The question addressed here is which of 14 crystals of three elements reaches an effective hole mass of 2.3 mₑ, allowing a deviation of 0.1 mₑ. Candidates were calculated singly with PW91 in FLEUR MaX-R8.1. Before these calculations, all structures were relaxed with PBEsol. Earlier calculations provide the band gap for every candidate, as given in the following table.

| candidate | structure | band gap (eV) |
|---|---|---|
| Na3LiBr4 | Pm-3m | 4.35 |
| AlGa2As3 | I-4m2 | 0.84 |
| ZrPtGe | half-Heusler | 1.25 |
| Li4AsH | I4_1/a | 0.98 |
| TiSiO4 | Cmmm | 1.12 |
| HgPbS2 | P3m1 | 0.70 |
| KTlCl2 | P-3m1 | 3.69 |
| KTlI2 | P-3m1 | 2.90 |
| NaLi2F3 | Immm | 7.65 |
| NaInSe2 | R-3m | 1.07 |
| ScAgS2 | R-3m | 1.30 |
| SrPbO2 | Pma2 | 1.25 |
| ScInN2 | P-4m2 | 1.32 |
| YAlO3 | cubic perovskite | 2.91 |

Among crystals of three elements, a larger band gap has in earlier results mostly gone together with a larger effective hole mass, and the search makes use of this.

The value obtained for ScAgS2, the starting candidate, is 0.3 mₑ. As the result falls short of the target, the search moves to a larger band gap. The next candidate, NaLi2F3 (7.65 eV), yields 2.3 mₑ. The result falls within the tolerance, so this crystal is the one that was looked for, and the search ends after two runs.